## Screening crystals with the cubic perovskite structure for a chosen maximum zone-centre phonon frequency without LO shift

We now ask which of 11 crystals with the cubic perovskite structure has a maximum zone-centre phonon frequency without LO shift of 274 cm⁻¹, within 20 cm⁻¹, calculating the maximum zone-centre phonon frequency without LO shift for one candidate at a time with MACE-MPA-0 in MACE.

Earlier calculations provide the mean nearest-neighbour distance for each of the candidates, and we collect these values in the table that follows.

| candidate | mean nearest-neighbour distance (Å) |
|---|---|
| ScInO3 | 2.216 |
| PbTiO3 | 2.152 |
| CsSnCl3 | 3.046 |
| YBO3 | 1.896 |
| BaSnO3 | 2.265 |
| NaMnF3 | 2.280 |
| CsPbBr3 | 3.255 |
| KPbCl3 | 3.088 |
| KTaO3 | 2.182 |
| CaOsS3 | 2.549 |
| LaGaO3 | 2.118 |

Our choice is guided by earlier results for crystals with the cubic perovskite structure, in which a larger mean nearest-neighbour distance mostly went along with a lower maximum zone-centre phonon frequency without LO shift. The search opens with YBO3, whose calculated maximum zone-centre phonon frequency without LO shift is 606 cm⁻¹. This is too high, so a crystal with a larger mean nearest-neighbour distance is chosen next: CaOsS3, with a mean nearest-neighbour distance of 2.549 Å. It gives 286 cm⁻¹. The result lies close enough to the target of 274 cm⁻¹, and this crystal is therefore the one sought.